The Debye temperature of 10 crystals of space group Fm-3m is calculated one candidate at a time, with PBEsol in the unnamed code, until one comes within 20.0 K of 660.3 K.

Earlier calculations give the following values of mean nearest-neighbour distance for the candidates.

<table>
<tr><th>candidate</th><th>mean nearest-neighbour distance (Å)</th></tr>
<tr><td>Ba2TiTaO6</td><td>2.1793</td></tr>
<tr><td>InPd6Sn</td><td>2.8081</td></tr>
<tr><td>K2ZrRuO6</td><td>2.1042</td></tr>
<tr><td>KBaTi2O6</td><td>2.1354</td></tr>
<tr><td>Rb2WCl6</td><td>2.6101</td></tr>
<tr><td>SrCaSn2O6</td><td>2.1870</td></tr>
<tr><td>Ba2FeBiO6</td><td>2.1211</td></tr>
<tr><td>Ba2ZrRuO6</td><td>2.1750</td></tr>
<tr><td>HfZn3</td><td>2.7181</td></tr>
<tr><td>Ba2ZrPdO6</td><td>2.1804</td></tr>
</table>

The choice was guided by a trend found in earlier results for crystals of space group Fm-3m: where the mean nearest-neighbour distance is larger, the Debye temperature is mostly lower. The first candidate is Ba2ZrRuO6, with a calculated Debye temperature of 520.4 K. The result lies below the target, so K2ZrRuO6, whose mean nearest-neighbour distance is smaller at 2.1042 Å, is calculated next. It yields 647.2 K. This crystal is therefore the one sought.